### Screening crystals of four elements for a target band gap

The question is which of 8 crystals of four elements has a band gap of 2.20 eV, within 0.09 eV. The band gap is calculated for one candidate at a time with vdW-DF3-opt2 in Quantum ESPRESSO 7.5. All calculations start from structures previously relaxed with HSE06. The table below lists the mean atomic mass, already known, for each candidate.

```
candidate   structure  mean atomic mass (u)
ZnCu2SiTe4      I-42m                  91.4
Ba3Ti2SnO9      P-3m1                  51.4
InCdAgSe3          Cm                  95.3
GaCdSbSe          R3m                  95.7
Ba3ZrTi2O9      P-3m1                  49.5
Ba3HfTi2O9      P-3m1                  55.3
Zn4SiSn3P8         C2                  55.8
AlGaAg2S4        P3m1                  55.1
```

The choice draws on earlier results for crystals of four elements: those with a higher mean atomic mass mostly show a smaller band gap. The search opens with Zn4SiSn3P8, which gives 1.08 eV. Since the result is below the target, the next candidate has a lower mean atomic mass. The choice is Ba3ZrTi2O9 (49.5 u), which gives 2.22 eV. That value lies close enough to 2.20 eV, and this crystal ends the search after two runs.